Which of the 12 crystals that contain ruthenium reaches a maximum zone-centre phonon frequency without LO shift of 536.0 cm⁻¹, within 20.0 cm⁻¹? We answer this by calculating candidates one at a time with MACE-MPA-0 in MACE. For each candidate we already know the mean atomic mass, as shown below.

| candidate | mean atomic mass (u) |
|---|---|
| Ca2RuBiO6 (Fm-3m) | 48.6 |
| GaRu2P (P2_1) | 75.7 |
| La3Al2RuO9 (Cmmm) | 47.7 |
| Zr3HfRu2N6 (P-3m1) | 61.5 |
| ZrRu2N3 (I4/mmm) | 55.9 |
| Co3RuSi3Ge (R3) | 54.3 |
| Ta2NbRu3 (P4/mmm) | 126.3 |
| TaCo2Ru (P4/mmm) | 100.0 |
| Co3Ru (Cu3Au type) | 69.5 |
| TiNbRu4 (F-43m) | 90.8 |
| NiCuRu (Imm2) | 74.4 |
| NbRuPb2O6 (P4/mmm) | 70.4 |

Earlier results for crystals that contain ruthenium show that those with a higher mean atomic mass mostly have a lower maximum zone-centre phonon frequency without LO shift. We use this to guide the choice of candidates.

A first run for GaRu2P yields 373.3 cm⁻¹.

That is too low, so the next candidate should have a lower mean atomic mass. We chose ZrRu2N3, whose mean atomic mass is 55.9 u, and it gives 525.5 cm⁻¹.

This crystal meets the target within the tolerance, so no further candidates were needed after two runs.